# Search over biaxial strain in the (110) plane for a chosen strain normal to the plane of SiO2 (I-4)

PBE calculations in VASP are used to find the biaxial strain in the (110) plane at which SiO2 (I-4) has a strain normal to the plane of -0.21 %, to within 0.02 %. The available settings are -1.5, -0.75, +0.75 and +1.5 %, and no runs can be made at other values.

Initial setting +0.75 % gives -0.10 %. The last result is too high, and a crystal that is stretched in a plane usually gets thinner across it. The next run therefore uses +1.5 % and gives -0.21 %. This is within the tolerance, so the search ends.